At which pressure does GeO (Cmc2_1) have a minimum direct gap of 3.282 eV, to within 0.040 eV? Calculations with GLLB-SC in GPAW 26.7.0 are used to answer this. The crystal structures used here had been relaxed beforehand with rev-vdW-DF2. For now, the runs are limited to the settings 0, 1, 2 and 4 GPa.

The first run, at 0 GPa, gives 3.630 eV. Starting from an end setting gave a result that is too high. The search therefore proceeds in the one direction left open, to 1 GPa, where the result is 3.473 eV. Using a straight line through the two latest results gives about 2.2 GPa, and the run at 2 GPa, the nearest setting, gives 3.359 eV. Since the value moved the right way but fell short, 4 GPa is tried next, with a result of 3.179 eV. The search ends without a setting that meets the tolerance. Results for the neighbouring settings 2 GPa and 4 GPa bracket 3.282 eV, yet both miss it. Closest is 2 GPa, with 3.359 eV, and linear interpolation places the target near 2.9 GPa.